This search aimed to find, among 10 crystals of space group P2_1/c, one whose minimum direct gap came within 0.1 eV of 3.8 eV. Each candidate was calculated in turn with revTPSS using VASP 6.6.1. The structures used here had previously been relaxed with r2SCAN.

The table below gives the mean atomic mass of every candidate, which was known beforehand.

```
candidate  mean atomic mass (u)
NaSb                      72.38
CdP4                      47.26
Na3BN2                    17.97
CsSb                     127.34
HgP4                      64.90
Y2Si2O7                   31.45
ZrHfO4                    55.62
KSb                       80.43
TiO2                      26.62
ZrO2                      41.07
```

For crystals of space group P2_1/c, a higher mean atomic mass had mostly coincided with a smaller minimum direct gap in earlier results, so candidates were selected with this in mind. First, Y2Si2O7 was calculated, with a result of 5.2 eV. To bring the value down, the search moved to a higher mean atomic mass: ZrHfO4, with 55.62 u, gave 3.8 eV. It was thus the crystal the search had aimed at, and no further candidates were examined.